Locating a specified elastic constant C13 among crystals of space group R3m

The search covers 9 crystals of space group R3m. Target: an elastic constant C13 of 198 GPa, tolerance 8 GPa. Each candidate is calculated separately with PET-OMat-S in UPET.

Known volumes per atom of the candidates, from earlier calculations, are as follows.

| candidate | volume per atom (Å³) |
|---|---|
| TiTa2Nb2N5 | 10.69 |
| V2NiPdSi2 | 15.07 |
| Hf2TiNb2N5 | 11.05 |
| In4SbAsP2 | 29.63 |
| Al4GaN5 | 10.87 |
| Co3Si2SeS | 13.25 |
| Li4CuAgBi2 | 18.73 |
| Ga4InAs5 | 24.99 |
| Ga4In4BiSb3As4 | 30.23 |

For crystals of space group R3m, earlier results show that those with a larger volume per atom mostly have a lower elastic constant C13. The next candidate is chosen on this basis. The first candidate is Ga4InAs5, with an elastic constant C13 of 28 GPa. The last value is too low. Moving to a smaller volume per atom, the next candidate is Al4GaN5, with 10.87 Å³. It gives 72 GPa. The result is below the target, so the next candidate has a smaller volume per atom: TiTa2Nb2N5, at 10.69 Å³. It gives 266 GPa. The volume per atom window set by the results and the search rule, 10.69 Å³ to 10.87 Å³, contains no untried candidate, so the search ends without a match. The closest result was for TiTa2Nb2N5, which gave 266 GPa.